**Matching a wanted density for BaSe (rock salt) by adjusting the pressure**

Find the pressure for which the density of BaSe (rock salt) is 5.75 g/cm³, to within 0.03 g/cm³. The density comes from PBEsol calculations in VASP 6.6.1. The available settings are 0, 1.5, 3 and 6 GPa. There are no runs at any other setting.

First run, at 0 GPa: 5.11 g/cm³. Current value: too low. The physics says that pressure raises the density, so the next setting is 1.5 GPa, and it yields 5.29 g/cm³. Draw a straight line through the last two points: it hits the target near 5.3 GPa. We take 6 GPa, the closest setting, and get 5.74 g/cm³. That is within the tolerance, so the search stops here.